At which thickness of a film with (100) faces does the electron affinity of KCdSb (P4/nmm) reach 2.080 eV, within 0.040 eV? We answer this with r2SCAN calculations in GPAW 26.7.0. Our choice is restricted to 4.8, 9.6, 14.4 and 19.2 Å, because these are the only settings at which a run can be done.

Our first calculation is at 14.4 Å. It gives 2.664 eV.
Since the result is too high and one run gives no direction, we add a run at 9.6 Å. It gives 2.503 eV.
The direction was right, the step too short. At 4.8 Å, further on, the result is 2.076 eV.
With this, we are within the tolerance of the target, and no further runs are needed.